I was looking for one among 9 crystals that contain bismuth with a mean nearest-neighbour distance of 2.6703 Å, to within 0.0500 Å. Each candidate was calculated in turn in VASP using r2SCAN. Here is the mean atomic mass for each candidate, which was known beforehand.

| candidate | structure | mean atomic mass (u) |
|---|---|---|
| PdBiSe | P2_13 | 131 |
| LiBi | P4/mmm | 108 |
| NaTi2BiO6 | R3 | 42 |
| B12BiSb2As3P6 | Pm | 41 |
| Al3BiSbAs | P3m1 | 81 |
| Ba2InBiO6 | P4/mmm | 69 |
| Ag3Bi2AsSe6 | P-3m1 | 108 |
| Nb2Cd3Bi4 | P-43m | 151 |
| LaPb2Bi | P4/mmm | 191 |

Among crystals that contain bismuth, earlier results showed mean atomic mass and mean nearest-neighbour distance mostly rising together: a higher mean atomic mass usually meant a larger mean nearest-neighbour distance. This guided the choice.

The search began with Nb2Cd3Bi4, for which I got 2.8109 Å. Too high, so I moved to a lower mean atomic mass and tried PdBiSe, whose mean atomic mass is 131 u. The result was 2.6822 Å. With this crystal inside the tolerance, the search was complete after two runs.